**Matching a required effective electron mass among crystals of space group I-4m2**

Calculations with PBEsol in GPAW, made for one candidate at a time, are to find which of 11 crystals of space group I-4m2 has an effective electron mass of 1.649 mₑ, within 0.040 mₑ. For each candidate the band gap is already known from earlier work of this kind and appears in the table that follows.

```
candidate,band gap (eV)
Al3GaIn4As8,0.381
CsKAgBiI2Br4,0.805
Mg3TeSe2,1.975
AlIn2AsP2,0.874
ScTaO4,2.675
LaYV2O8,2.934
MgCd2SeS2,1.302
ScTaSi2O8,3.642
Zn3Te2S,1.042
Zn2HgS3,0.896
KCdCuS2,0.850
```

The choice of candidates rests on earlier results for crystals of space group I-4m2: in these, a larger band gap usually comes with a larger effective electron mass.

First, MgCd2SeS2 is calculated. Its effective electron mass comes out as 0.144 mₑ.

To raise the value, a crystal with a larger band gap is needed. ScTaSi2O8, with 3.642 eV, gives 1.645 mₑ.

With this result the search is complete after two runs, and this crystal is the one sought.